At which biaxial strain in the (010) plane does the volume per atom of K2WSnF12 (Cmmm) come to 14.54 Å³, within 0.05 Å³? This was answered with LDA calculations in GPAW 26.7.0. Runs were possible only at -3.6, -2.4, -1.2 and 0 %.

The search started at 0 %, which gave 15.50 Å³. It is known that stretching a crystal usually gives it more volume. Because the current value was too high, -1.2 % was chosen next. It gave 15.16 Å³. A straight line through the last two runs reached the target at about -3.4 %. The nearest available setting, -3.6 %, gave 14.51 Å³. As this lay within the tolerance, the search stopped here, having used three runs.